The target is an in-plane stress of 0.71 GPa for GaInSb2 (P-4m2), within 0.07 GPa. The setting to vary is biaxial strain in the (001) plane. Each run uses LDA in VASP. The settings at which a calculation may be performed are restricted to -1, -0.5, +0.5 and +1 %.

Start at -1 %. The result is -0.76 GPa. So far the result was too low. It is known that more stretching needs more tensile stress. That pointed to -0.5 % as the next setting. The run gave -0.37 GPa.

A straight line through the last two runs reaches the target at about +0.88 %. The nearest available setting is +1 %. It gives 0.69 GPa. The target is 0.71 GPa, and this is within the tolerance. We stop here.